## Search over biaxial strain in the (0001) plane for a target band gap of Sc2GaInN4 (R3m)

This search looks for the biaxial strain in the (0001) plane at which Sc2GaInN4 (R3m) reaches a band gap of 1.220 eV, within 0.007 eV. I ran the calculations with PBE in VASP. Only the settings -3, -1.5, 0, +1.5 and +3 % are open to me for calculations.

The first run, at +1.5 %, gave 1.168 eV. With the value too low and only one run done, I chose 0 % as a probe. It gave 1.218 eV. The result lies within the tolerance of the target, so no further runs are needed.